# A target transverse speed of sound sought across crystals that contain cobalt

Calculations with PET-OMat-S in UPET are used to find, among 10 crystals that contain cobalt, one whose transverse speed of sound equals 1.5 km/s within 0.1 km/s. One candidate is calculated at a time.

The following table gives the known mean atomic mass for all candidates.

| candidate | structure | mean atomic mass (u) |
|---|---|---|
| La2AlCoO6 | P4/mmm | 46.0 |
| Co2Ni2SiGe | P-6m2 | 56.0 |
| Co5Mo3 | R32 | 72.8 |
| CoAuTe4 | P2_1/c | 127.7 |
| CoNi4Si10 | R-3m | 38.3 |
| Y2CoAg | P4/mmm | 86.2 |
| NbCoMo | Ima2 | 82.6 |
| MnAlCo2 | P4/mmm | 49.9 |
| TaCoRhRu | Pmmm | 111.0 |
| Co3NiPdPt | Pmm2 | 89.5 |

Earlier results for crystals that contain cobalt show that those with a higher mean atomic mass mostly have a lower transverse speed of sound. This guides the choice of the next candidate.

The search starts with Y2CoAg, which gives 2.2 km/s.

As the result exceeds the target, the next candidate should have a higher mean atomic mass. TaCoRhRu, with 111.0 u, yields 3.1 km/s.

The result for TaCoRhRu does not follow the rule of thumb and lies further from the target. The mean atomic mass alone is thus an incomplete guide. To bring the result down, a crystal with a higher mean atomic mass is chosen, namely CoAuTe4 at 127.7 u, and it yields 1.5 km/s.

This crystal is the one that was sought, and the search ends here.